In this example we search 10 single layers that contain sulfur for one with an electron affinity of 5.3 eV, within 0.1 eV. Each candidate's electron affinity is calculated in turn with vdW-DF-cx in SIESTA. A separate method, PBE+D3(BJ), was used to relax the crystal structures before these calculations were run. Earlier calculations provide the following values of the band gap for the candidates.

| candidate | band gap (eV) |
|---|---|
| InS | 2.0 |
| Hf2TiSnS8 | 0.6 |
| HfS2 | 1.1 |
| Sn5Se3S7 | 1.0 |
| WS2 | 2.0 |
| In2SeS | 1.8 |
| SnS2 | 1.5 |
| WMoS4 | 1.8 |
| W2MoS6 | 1.9 |
| Ti2Sn3S10 | 0.9 |

In earlier results for single layers that contain sulfur, the band gap and the electron affinity mostly move in opposite directions, with a larger band gap going with a smaller electron affinity. This tells us which candidate to pick.

Our first calculation is for HfS2, and it gives 5.1 eV. We are below the target, so we go to Sn5Se3S7, whose band gap is smaller at 1.0 eV. This gives 5.3 eV. This is close enough, so this crystal is our answer after two runs.